Identifying a candidate with the required in-plane Young's modulus among single layers

The aim is to find which of 8 single layers has an in-plane Young's modulus of 51 N/m, to within 3 N/m. The in-plane Young's modulus is calculated for one candidate at a time with PET-OMat-S in UPET 0.3.1. The mean nearest-neighbour distance of each candidate is known from earlier calculations and is listed below.

| candidate | mean nearest-neighbour distance (Å) |
|---|---|
| Ti2BrN2Cl | 2.2476 |
| Zr2BrN2Cl | 2.3802 |
| ZrSe2 | 2.7055 |
| InBr | 3.0246 |
| ZnO | 2.0163 |
| SnSe2 | 2.7455 |
| NbFeSe4 | 2.4633 |
| Ge3SnC4 | 1.8950 |

In earlier work on single layers, those with a larger mean nearest-neighbour distance were mostly found to have a lower in-plane Young's modulus. Candidates are picked with this in mind. A first calculation, for InBr, returns 13 N/m. The result lies below the target. The next choice, ZrSe2, has a smaller mean nearest-neighbour distance of 2.7055 Å and gives 58 N/m. Linear estimate from the last two results: mean nearest-neighbour distance about 2.7551 Å. Closest remaining candidate: SnSe2, at 2.7455 Å. Result: 52 N/m. With this the search is complete after three runs: this is the crystal required.